## Tuning the volume per atom of LaMg (CsCl type): a search over biaxial strain in the (001) plane

Runs with PBE+D3(BJ) in GPAW 26.7.0 are used to determine the biaxial strain in the (001) plane at which LaMg (CsCl type) has a volume per atom of 29.131 Å³, within 0.030 Å³. Results can only be obtained for -3, -2, -1 and 0 %.

The first run, at -3 %, gives 28.923 Å³.

At this stage the result is too low. It is known that stretching a crystal usually gives it more volume, so the search moved to -2 %, which gave 29.128 Å³.

This meets the target within the tolerance, so the search is complete after two runs.